For AlInPt (half-Heusler), we vary the biaxial strain in the (001) plane and calculate the volume per atom with PBE in GPAW until it meets 20.75 Å³, within 0.03 Å³. For this question, the workflow performs runs at 0, +1.2, +2.4 and +3.6 % and at no intermediate setting.

At 0 %, the first calculation yields 20.13 Å³. The current result is too low, and stretching a crystal usually gives it more volume. The next run therefore uses +2.4 % and yields 20.51 Å³. A linear estimate from the last two runs puts the target near +3.9 %. We run at +3.6 %, the closest available setting, and obtain 20.74 Å³. This value falls within the tolerance, and the search concludes.